**Search among crystals of two elements for a given shear modulus**

Task: among 11 crystals of two elements, find one with a shear modulus of 91.63 GPa (tolerance 3.00 GPa). Method: MACE-MPA-0, in MACE, one candidate per run. The mean nearest-neighbour distance of each candidate is known from earlier calculations:

```
candidate,structure,mean nearest-neighbour distance (Å)
Al2Ru,P4/mmm,2.5381
CdTe,NiAs type,3.0742
Nb2W5,C2/m,2.7701
FeCo7,Pmm2,2.4804
Al2Pt,P4/mmm,2.5823
La7Co3,P6_3mc,2.8187
LuY,P-3m1,3.4266
Ni3Pd,Cmmm,2.5752
Na3P,ReO3 type,2.7367
OsSi,P2_13,2.4022
GeTe,rock salt,3.0044
```

Earlier results for crystals of two elements show that those with a larger mean nearest-neighbour distance mostly have a lower shear modulus. This guides the choice among the candidates.

For GeTe, the first candidate, the shear modulus is 32.26 GPa.

Since the last result is too low, the next candidate has a smaller mean nearest-neighbour distance: Al2Ru, at 2.5381 Å, giving 73.32 GPa.

Below the target, so the choice moves to a smaller mean nearest-neighbour distance. OsSi (2.4022 Å) gives 89.69 GPa.

The result matches the target 91.63 GPa, so this is the crystal looked for. The search stops after three runs.